Here we search among 15 crystals that contain tungsten for a formation energy of -1.18 eV/atom. A result within 0.09 eV/atom counts as a match. We calculate the candidates one after another with PBE in CP2K.

For each candidate, the mean nearest-neighbour distance is already known from earlier calculations. The table that follows lists them.

```
candidate      structure  mean nearest-neighbour distance (Å)
VW3                 Cmmm                               2.6766
Ru2W2Si7Ge            Pm                               2.5135
RuWMo2           Heusler                               2.7186
WSi2              P6_222                               2.5753
Li2Cu2WS4          I-42m                               2.3493
Ta2WMo3             Amm2                               2.7382
TaW6Mo              P2/m                               2.7418
WO3              P-42_1m                               1.7905
Ru2W              I4/mmm                               2.6145
TaW2N3             P-6m2                               2.2020
WTeO2             P4/mmm                               2.1123
WMoO6               Pmma                               1.8152
Cd3WPb3Sb2O14       P321                               2.0165
Ag4WO4            I4/mmm                               2.1187
CoNiW2Si8           P2/m                               2.3345
```

When we choose among the candidates, a pattern from earlier results helps. In crystals that contain tungsten, those with a larger mean nearest-neighbour distance mostly also have a higher formation energy.

Our first choice is WMoO6, and the calculation gives -2.03 eV/atom. Too low, so next comes TaW2N3 with a larger mean nearest-neighbour distance of 2.2020 Å, giving -0.53 eV/atom. The last two results define a straight line, and that line meets the target at a mean nearest-neighbour distance of about 2.0344 Å. Of the remaining candidates, Cd3WPb3Sb2O14, with 2.0165 Å, is the best match. It gives -1.20 eV/atom. This lies close enough to -1.18 eV/atom, so the search ends with this crystal after three runs.